At which biaxial strain in the (001) plane does the mean nearest-neighbour distance of TiCu (P4/nmm) reach 2.631 Å, within 0.002 Å? Calculations with PBE in GPAW are used to find it. Calculations are limited to 0, +1, +2 and +3 %.

The search begins at 0 %, which gives 2.607 Å. Value too low. The correction follows from the fact that stretching a crystal usually moves its atoms apart, so +2 % is run next and gives 2.632 Å. This matches the target within tolerance. Two runs in total. An interpolation between the runs gives about +1.92 % for exactly 2.631 Å.